This search looks for the strain along [111] under uniaxial stress at which BaSnO3 (cubic perovskite) has a band gap of 3.342 eV, within 0.007 eV. Each run uses PBE0@PBE in GPAW 26.7.0. The structures used here come from an earlier relaxation with PBEsol. Runs are available only at -1, -0.5, 0, +0.5 and +1 %.

Run one is at 0 % and gives 3.311 eV. This is too low. One run does not show which way to go, so a second run is made at +0.5 %. It gives 3.271 eV. From a straight line through the last two runs, the target lies at about −0.39 %. At −0.5 %, the nearest setting, the result is 3.339 eV. The search finished after three runs. The last result is within the tolerance.